LiBr (rock salt): finding the pressure that gives the wanted mean nearest-neighbour distance

For LiBr (rock salt), which pressure gives a mean nearest-neighbour distance of 2.5898 Å? A result within 0.0100 Å counts. We find out with PBEsol in VASP. Pick from 0, 5, 10 and 15 GPa. Those are the only settings we can run.

We start at 10 GPa. The result is 2.5180 Å. With the value too low, we look to what we know: pressure usually brings the atoms closer together. This points to 5 GPa, which gives 2.5906 Å. Good, that is within the tolerance. No more runs are needed.